The question is which of 11 crystals of three elements has a minimum optical phonon frequency of 68.4 cm⁻¹, within 5.0 cm⁻¹. I calculate the minimum optical phonon frequency for one candidate at a time with PET-OMAD-S in UPET 0.3.1.

Before starting, I collect the known bulk modulus of each candidate from earlier calculations in a table.

```json
[
  {"candidate": "CaIn2Sn", "structure": "P4/mmm", "bulk modulus (GPa)": 45},
  {"candidate": "Li6ZnS4", "structure": "P6_3mc", "bulk modulus (GPa)": 40},
  {"candidate": "Pb2NCl", "structure": "R-3m", "bulk modulus (GPa)": 58},
  {"candidate": "Cd2PI", "structure": "P3m1", "bulk modulus (GPa)": 31},
  {"candidate": "Rb2PdC2", "structure": "P-3m1", "bulk modulus (GPa)": 34},
  {"candidate": "KLiS", "structure": "P4/nmm", "bulk modulus (GPa)": 29},
  {"candidate": "Nb2SiC", "structure": "P-6m2", "bulk modulus (GPa)": 196},
  {"candidate": "CaNi2Si2", "structure": "I4/mmm", "bulk modulus (GPa)": 108},
  {"candidate": "BaSrAl8", "structure": "C2/m", "bulk modulus (GPa)": 51},
  {"candidate": "LiAl2Pt", "structure": "Heusler", "bulk modulus (GPa)": 121},
  {"candidate": "KSbO3", "structure": "R-3", "bulk modulus (GPa)": 68}
]
```

In earlier results for crystals of three elements, the ones with a higher bulk modulus have mostly shown a higher minimum optical phonon frequency. This guides which candidate I try next. For the first candidate, Nb2SiC, the result is 159.1 cm⁻¹. Too high. The next candidate has a lower bulk modulus: CaNi2Si2 (108 GPa). The result is 135.7 cm⁻¹. With the result above the target, I go to a lower bulk modulus and calculate CaIn2Sn (45 GPa). It gives 68.6 cm⁻¹. The result is close enough to 68.4 cm⁻¹, so this crystal is my answer.